Which of 10 crystals that contain selenium has an elastic constant C11 of 113 GPa, within 5 GPa? The elastic constant C11 was calculated for one candidate at a time with rev-vdW-DF2 in Quantum ESPRESSO 7.5.

The volume per atom of each candidate is known from earlier calculations and is listed in the table below.

| candidate | volume per atom (Å³) |
|---|---|
| As2Te2Se (R-3m) | 26.659 |
| AlSiSe (R-3m) | 23.682 |
| In2SeS (R3m) | 28.218 |
| Al2TeSe (R3m) | 28.273 |
| HfSeS (P3m1) | 23.506 |
| MoSe2 (P6_3/mmc) | 20.478 |
| ZrSe2 (CdI2 type) | 25.273 |
| SiSe2 (I-42d) | 25.750 |
| MoSeS (P3m1) | 18.959 |
| PbSe (P6_3mc) | 32.095 |

For crystals that contain selenium, earlier results indicate that the elastic constant C11 is mostly lower where the volume per atom is larger. The choice of candidates follows this tendency. The first candidate is MoSeS, whose elastic constant C11 comes out as 179 GPa. The value lies above the target. AlSiSe, whose volume per atom is larger at 23.682 Å³, is therefore calculated next and gives 110 GPa. This crystal meets the target within the tolerance and is the one sought.